For NbMo (Cmmm) we search for the pressure that gives a lattice parameter a of 3.207 Å within 0.004 Å. Each run is a PBE calculation in VASP. Runs are possible only at 0, 4, 8 and 16 GPa.

Our first setting is 0 GPa. It gives 3.228 Å. The current result is too high. It helps to recall that pressure usually shortens the lattice parameters. Following that, we moved to 8 GPa, with a result of 3.191 Å.

Drawing a straight line through the last two points puts the target near 4.5 GPa. So we go to 4 GPa, which gives 3.209 Å. Target reached: 4 GPa gives 3.209 Å, close enough to 3.207 Å.